We look for the strain along [0001] under uniaxial stress that brings the density of CoPtO2 (R-3m) to 11.72 g/cm³, within 0.01 g/cm³, calculating each setting with PBEsol in VASP 6.6.1. The settings available for the runs are 0, +1, +2 and +3 %, and no others.

Run one is at 0 %. It gives 11.76 g/cm³. Our value is too high, and stretching a crystal usually lowers its density. The search therefore moves to +2 %, where we get 11.68 g/cm³. A straight line through the last two runs reaches the target at about +1.0 %. The nearest available setting is +1 %, which gives 11.72 g/cm³. This is within the tolerance, so the search ends here.